Which of 15 crystals of space group P-4m2 has a transverse speed of sound of 3.5 km/s, within 0.1 km/s? The transverse speed of sound is calculated with PET-MAD-S 1.6+D3(BJ) in UPET 0.3.1, one candidate at a time. The following table gives the known mean atomic mass of every candidate.

```
candidate    mean atomic mass (u)
GaIn5P6                      69.1
Al2AsP                       40.0
Li2Zn2AsP                    41.8
GaInSb2                     107.0
In3CuP2Te2                   90.6
GaIn5Sb6                    114.5
Al2SbAs                      62.7
Ti2PdPtSiGe                  83.0
Ti2Pt2SiGe                   97.8
GePbC2                       76.0
In2SbP                       95.6
Cd2SeS                       84.0
MgHgS2                       72.3
Zn2SeS                       60.4
Mg2ZnCdTe4                   92.1
```

To choose among the candidates, we use what earlier results for crystals of space group P-4m2 show: a higher mean atomic mass mostly comes with a lower transverse speed of sound. We begin with Mg2ZnCdTe4. Its transverse speed of sound comes out as 1.8 km/s. Since the result lies below the target, we turn to a crystal with a lower mean atomic mass. This is Al2AsP, at 40.0 u, and it gives 3.7 km/s. A straight line through the last two results puts the target at a mean atomic mass of about 45.5 u. Of the candidates left, Li2Zn2AsP comes nearest (41.8 u), and it gives 3.5 km/s. This crystal is the one that was looked for, so the search ends here.